## Films that contain gallium: screening by surface energy

Which of these 9 films that contain gallium reaches a surface energy of 1.06 J/m² within 0.01 J/m²? Running them in turn with PET-MAD-S 1.6+D3(BJ) in UPET 0.3.1. The table lists the mean nearest-neighbour distance for each candidate. These values come from earlier calculations.

```
candidate,crystal structure,film,mean nearest-neighbour distance (Å)
Ga2AsP(11-20),P3m1,3.9 Å,2.3210
AlGa2Sb2As(100),Imm2,8.6 Å,2.5406
GaIn5P6(10-10),P31m,6.2 Å,2.4637
Al3GaAsP3(11-20),R3m,7.8 Å,2.3389
Al2Ga3InSb6(010),Cm,6.6 Å,2.6517
GaAlAs2(010),Cm,9.9 Å,2.4270
AlGa5P6(010),Cm,17.3 Å,2.3346
GaAlP2(11-20),P3m1,5.8 Å,2.3197
Ga2O3(0001),R-3c,13.5 Å,1.8852
```

We pick using a trend seen before in films that contain gallium. Those with a larger mean nearest-neighbour distance mostly have a lower surface energy. The trend is not assumed beyond films that contain gallium. Started with AlGa2Sb2As(100). Got 0.76 J/m². This is below the target, so a crystal with a smaller mean nearest-neighbour distance is next: GaAlP2(11-20), with 2.3197 Å. It gives 1.07 J/m². The crystal we looked for is found. The search ends.